The aim was to find the biaxial strain in the (001) plane that brings the density of Pt (fcc) to 21.61 g/cm³, within 0.03 g/cm³. I calculated it with r2SCAN in the unnamed plane-wave code. I can only run the calculation at the following settings: -3, -1.5, 0, +1.5 and +3 %.

At 0 %, the first run gives 21.18 g/cm³. So far the value is too low. Since stretching a crystal usually lowers its density, I moved to -1.5 %, which gives 21.36 g/cm³.

A straight line through the two latest runs points to about -3.6 %. The nearest available setting is -3 %, where I obtained 21.59 g/cm³. I accepted this value, since it lies within the tolerance, and made no further runs.